The target is an elastic constant C12 of 19.47 GPa, within 4.00 GPa. The candidates are 13 crystals of space group P-43m. They are calculated one after the other with PET-OMat-S in UPET.

Below are the candidates with their formation energy, taken from earlier calculations.

| candidate | formation energy (eV/atom) |
|---|---|
| Sr4GeBr4 | -1.5171 |
| In4Sb3P | -0.1130 |
| V4Ni4Si3Sn | -0.2598 |
| ZnHg3Se4 | -0.3118 |
| Al3BAs4 | -0.2412 |
| Ti3SiC4 | -0.0800 |
| Mg4MnN4 | -0.1432 |
| Zn3Cu3P4 | 0.0329 |
| Zr4Co4Sb3P | -0.7717 |
| Cd4TeSe3 | -0.5748 |
| Ba4GeBr4 | -1.5787 |
| SiSn3C4 | 0.5605 |
| Y3BePS4 | -1.5561 |

For crystals of space group P-43m, formation energy and elastic constant C12 mostly rise together in earlier results. A higher formation energy thus points to a higher elastic constant C12. This rule is limited to crystals of space group P-43m.

For the first candidate, V4Ni4Si3Sn, the elastic constant C12 is 109.59 GPa.

Too high. Next comes Ba4GeBr4, whose formation energy is lower at -1.5787 eV/atom. Its result is 20.53 GPa.

This crystal meets the target. No further candidates are needed.